This section asks what biaxial strain in the (010) plane brings the in-plane stress of Bi4PIO4 (C2/m) to -1.37 GPa. A tolerance of 0.20 GPa applies, and the calculations use SevenNet-l3i5 in SevenNet. Calculations are available only at -2, -1, +1 and +2 %.

A first run at -2 % gives -1.82 GPa.

So far the value is too low. The relevant fact is that more stretching needs more tensile stress. Accordingly, -1 % is tried next. Its result is -0.88 GPa. No available setting meets the target of -1.37 GPa. The results for -2 % and -1 % lie on either side of it. -2 % comes closest, at -1.82 GPa. Linear interpolation places the target near -1.5 %.